**Search among crystals that contain hafnium for a specified density**

We sought, among 9 crystals that contain hafnium, a crystal with a density of 6.111 g/cm³, within 0.300 g/cm³. The density was calculated for one candidate at a time with MACE-MPA-0 in MACE 0.3.16. Known values of mean atomic mass for the candidates are collected in the table below.

| candidate | mean atomic mass (u) |
|---|---|
| HfTi3O8 (P3m1) | 37.5 |
| HfCrC2 (P4/mmm) | 63.6 |
| Hf3Ge2 (P4/mbm) | 136.1 |
| HfTa3Si4 (Pmma) | 104.2 |
| Zr2HfGeS8 (C222) | 57.5 |
| Ba2Ca2Hf3TiO12 (P-4) | 56.5 |
| Hf3NbO8 (Pmm2) | 63.0 |
| HfCr2WN4 (P3m1) | 65.3 |
| HfTiNO (R3m) | 64.1 |

Previous results for crystals that contain hafnium show a general tendency for the density to be higher when the mean atomic mass is higher, and candidates were chosen with this in mind. The calculation for HfTa3Si4, the first candidate, gives 10.794 g/cm³. Being above the target, this result points to a lower mean atomic mass. Hf3NbO8, with 63.0 u, was therefore calculated next and gives 9.355 g/cm³. Since the result is too high, a candidate with a lower mean atomic mass was selected, namely HfTi3O8 (37.5 u), which gives 2.367 g/cm³. A linear estimate from the two most recent results places the target near a mean atomic mass of 51.2 u. The nearest remaining candidate is Ba2Ca2Hf3TiO12, with 56.5 u, which yields 6.907 g/cm³. Although the rule guiding the search, combined with the results of four runs, indicates that the desired crystal should have a mean atomic mass of between 37.5 u and 56.5 u, none of the candidates still to be tried lies in that range, and the search therefore ends here. The value closest to the target of 6.111 g/cm³ was 6.907 g/cm³, for Ba2Ca2Hf3TiO12.